Which of 11 crystals that contain germanium has an effective electron mass of 0.27 mₑ, within 0.02 mₑ? We calculate the effective electron mass for one candidate at a time, with GLLB-SC in GPAW 26.7.0. The atomic positions and cells had been relaxed with HSE06 before these runs. The table shows the minimum direct gap for each candidate. These values come from earlier calculations.

```
candidate  structure  minimum direct gap (eV)
Ge3N4         P6_3/m                     3.82
Ge2Bi2Te5         Cm                     0.77
Si3Ge3N8          C2                     4.99
Si3Ge3N8          R3                     5.07
GeS2           I-42d                     4.46
ZnGeO3           R-3                     4.71
SiGe           P-6m2                     1.09
SiGeO4           I-4                     8.56
MgGeAs2        I-42d                     1.60
Cd4SiGeO8       P2/m                     2.43
Si3GeC2       Cmc2_1                     2.28
```

Among crystals that contain germanium, a larger minimum direct gap mostly goes with a larger effective electron mass. Earlier results show this. It guides our choice.

1. We start with Cd4SiGeO8. The result is 0.24 mₑ.
2. The result is too low. A crystal with a larger minimum direct gap should help. We choose Ge3N4, at 3.82 eV, and get 0.26 mₑ.

The result is close enough to 0.27 mₑ, and the search stops here.